Finding the share of Ni replaced by Co that gives NiSi2 (fluorite) a chosen lattice parameter a

The question here is which share of Ni replaced by Co sets the lattice parameter a of NiSi2 (fluorite) to 5.395 Å, within 0.004 Å, and we answer it with PET-OMat-S calculations in UPET. Only the settings 0, 25, 50, 75 and 100 % are open to calculation.

We start at 75 % and obtain 5.361 Å. This lies below the target, and a single run does not show which way to go, so we make a second run at 100 %, which gives 5.357 Å. The result moves away from the target. A run on the other side, at 50 %, gives 5.375 Å. Continuing in the same direction, we calculate at 25 % and get 5.397 Å. This is close enough to the target of 5.395 Å, which ends the search after four runs. The runs, interpolated, give about 27.3 % for exactly 5.395 Å.